Task: find the volume per atom at which PbTe (zinc blende) has a pressure of 1.3 GPa, within 0.1 GPa. The runs use PBEsol in the unnamed code. Runs are possible only at 44.898, 47.704, 48.208, 48.288, 48.64 and 49.326 Å³.

Start at 48.208 Å³. The result is -0.8 GPa.
The current value is too low. Physics tells us that a smaller volume means a higher pressure. This points to 44.898 Å³, which gives 1.2 GPa.
That is close enough. The search took two runs.